Our goal here: a minimum direct gap of 4.94 eV for Ba2SiO4 (Pnma), within 0.01 eV, by choosing the right pressure. All runs are done with PBEsol in GPAW. Calculations are limited to this set: 0, 2, 4 and 8 GPa.

Our starting point is 0 GPa, with a result of 4.81 eV.

The first run, at the outermost setting, gave a value that is too low. With that, the search can only move in one direction. Next comes 4 GPa, with a result of 4.93 eV.

This value is close enough to the target, and we stop after two runs.